### Screening crystals that contain germanium for a target band gap

Task: find which of 12 crystals that contain germanium has a band gap of 2.254 eV, within 0.090 eV. Band gap is calculated one candidate at a time with GFN1-xTB in tblite.

Known mean atomic mass for all candidates is listed below.

| candidate | structure | mean atomic mass (u) |
|---|---|---|
| TaSi4Ge5 | Cm | 65.6 |
| SiGe2 | Cmcm | 57.8 |
| Si3Ge3SnC | Cm | 54.1 |
| SiGe4SnC6 | Cm | 42.4 |
| Si4GeC5 | I-4m2 | 24.5 |
| ZrSi4GeN8 | R3m | 27.7 |
| Si3Ge2PbC6 | P31m | 42.4 |
| ZrSi4GeN8 | C2/m | 27.7 |
| GeC | wurtzite | 42.3 |
| TaSi5Ge6 | C2 | 63.1 |
| Si3Ge2SnC2 | R3m | 46.5 |
| TaSi3Ge4 | P-4m2 | 69.5 |

Earlier results for crystals that contain germanium mostly pair a higher mean atomic mass with a smaller band gap. The next candidate is chosen on that basis.

TaSi4Ge5 is calculated first and gives 0.000 eV.

The value is too low. GeC, whose mean atomic mass is lower at 42.3 u, gives 2.982 eV.

From a straight line through the last two points, the target lies at a mean atomic mass of roughly 48.0 u. Si3Ge2SnC2, with 46.5 u, comes closest and gives 0.000 eV.

The result is below target. Next is SiGe4SnC6, with a lower mean atomic mass of 42.4 u, giving 2.271 eV.

With this result inside the tolerance, this crystal is the answer. The search ends.